### Tuning the volume per atom of NaCoO2 (R-3m) by strain along [1-100] under uniaxial stress

The aim is to find the strain along [1-100] under uniaxial stress at which the volume per atom of NaCoO2 (R-3m) reaches 9.290 Å³, within 0.008 Å³. Calculations with r2SCAN in VASP answer this. The set of possible settings was limited to 0, +0.8, +1.6 and +2.4 %.

At +2.4 %, the calculation yields 9.393 Å³.

The value obtained so far is too high. Since stretching a crystal usually gives it more volume, the search moves to +0.8 %. This run gives 9.313 Å³.

The last two runs suggest, on a straight line, a setting of about +0.34 %. The closest available choice is 0 %, which gives 9.274 Å³.

The settings 0 % and +0.8 % are neighbours, and their results bracket the target of 9.290 Å³. Both results miss the tolerance. The closest result, 9.274 Å³, comes from 0 %. Interpolating linearly between the two gives an estimate of about +0.33 %.